For YOF (R-3m), the biaxial strain in the (0001) plane that gives an effective hole mass of 2.433 mₑ within 0.020 mₑ is determined with PBEsol, using GPAW 26.7.0. The available settings are limited to -1.2, 0, +1.2 and +2.4 %.

The first run, at −1.2 %, gives 2.828 mₑ. The first run was made at one end of the available settings, and its value was too high. Only settings on one side remain, so +1.2 % was run next. It gave 2.525 mₑ. A linear estimate from the last two runs places the target at about +1.9 %. The run is made at +2.4 %, the nearest available setting, and gives 2.430 mₑ. The result is close enough to 2.433 mₑ, so the search is ended. In total, three runs were made.